We now seek, among 14 crystals that contain oxygen, a crystal with a density of 4.8 g/cm³, allowing 0.1 g/cm³. The density is obtained with rigid-ion Morse in LAMMPS for one candidate after another. The table below gives the mean atomic mass of each candidate, which is known beforehand.

```
candidate      structure  mean atomic mass (u)
ZrZnO3              C2/m                    41
BaZrAl2O6           Imm2                    38
Ba2ZrSnO6           I4/m                    58
ZnGeO3               R-3                    37
Mg4ZnO5             C2/m                    24
ZnCr2O4           spinel                    33
MgZn3O4             P3m1                    36
Zn4SiGeSn2O12         R3                    40
Ca2MgZn3O6            R3                    33
ZrSi3O8            P-4m2                    25
CaSc2SnO6             R3                    34
Mg2Ge3O8            C2/m                    30
SrZrO3          P6_3/mmc                    45
AlCuO2          P6_3/mmc                    31
```

Earlier results for crystals that contain oxygen show that those with a higher mean atomic mass mostly have a higher density. This guides the choice of the next candidate.

The first candidate is SrZrO3, whose density comes out as 5.0 g/cm³. This is too high, so the next candidate should have a lower mean atomic mass: ZrZnO3, with a mean atomic mass of 41 u. It gives 5.1 g/cm³. Against expectation, ZrZnO3 ends up further from the target. The mean atomic mass is a guide, not a law, and the search continues. To bring the value down, we move to a lower mean atomic mass and take BaZrAl2O6, at 38 u. The calculation gives 5.7 g/cm³. Contrary to the rule of thumb, BaZrAl2O6 lies further from the target. Evidently the mean atomic mass is not the whole story, and we continue. To bring the value down, we move to a lower mean atomic mass and take AlCuO2, at 31 u. The calculation gives 5.2 g/cm³. Joining the last two results by a straight line, we expect the target at a mean atomic mass of about 25 u. Among those left, ZrSi3O8 (25 u) is nearest and gives 2.1 g/cm³. The two latest results, taken on a straight line, point to a mean atomic mass of roughly 30 u. We choose Mg2Ge3O8, whose mean atomic mass of 30 u is the nearest remaining, and obtain 4.8 g/cm³. This crystal is therefore the one we were looking for.